I looked for the thickness of a film with (0001) faces at which WSi2 (P6_222) has a surface energy of 2.27 J/m², within 0.01 J/m². The runs used PBEsol in Quantum ESPRESSO 7.5. The calculations can only be done at 4.4, 6.6, 8.8 and 11 Å, so those are the values to pick from.

The first run, at 11 Å, gave 2.20 J/m². The first run used a setting at one end of the range, and its value was too low. So only settings on one side are left. Next I tried 6.6 Å. It gives 2.27 J/m². This lies within the tolerance of the target. The search took two runs.